The question was which of 9 crystals of space group Immm that contain oxygen has a Debye temperature of 493.3 K, to within 10.0 K. I calculated the Debye temperature for one candidate at a time with PBEsol in VASP.

From earlier calculations, the volume per atom of each candidate is as follows:

| candidate | volume per atom (Å³) |
|---|---|
| Hf3SnO8 | 12.333 |
| HfSi3O8 | 9.039 |
| Hf3GeO8 | 11.623 |
| HfSiSn2O8 | 11.162 |
| NaO | 13.121 |
| Sn3PbO8 | 12.680 |
| Si2GeSnO8 | 9.307 |
| Sr2PdO3 | 14.809 |
| Mg2NiO3 | 9.119 |

I chose candidates with one trend in mind: in earlier results for crystals of space group Immm that contain oxygen, those with a larger volume per atom tend to have a lower Debye temperature. First up was NaO, at 454.7 K. With the result too low, I turned to Sn3PbO8, which has a smaller volume per atom (12.680 Å³), and obtained 446.2 K. Sn3PbO8 went the wrong way, contrary to the rule of thumb, which shows that the volume per atom is not the whole story. Being below the target, this pointed towards a smaller volume per atom, so I took Hf3SnO8 next, with a volume per atom of 12.333 Å³, and got 488.0 K. This crystal fits the target, so no further candidates needed checking.